Using tblite with GFN1-xTB, we determined which pressure brings the volume per atom of Al3Ga4As6P (R3m) to 21.8 Å³, allowing a deviation of 0.1 Å³. Runs are available at 0, 1.5, 3 and 6 GPa and at no other settings.

At 0 GPa, the calculated value is 22.8 Å³.
The value obtained so far is too high. Since pressure lowers the volume per atom, the next run was made at 3 GPa, which gives 21.8 Å³.
This meets the target within the tolerance, and the search is therefore complete.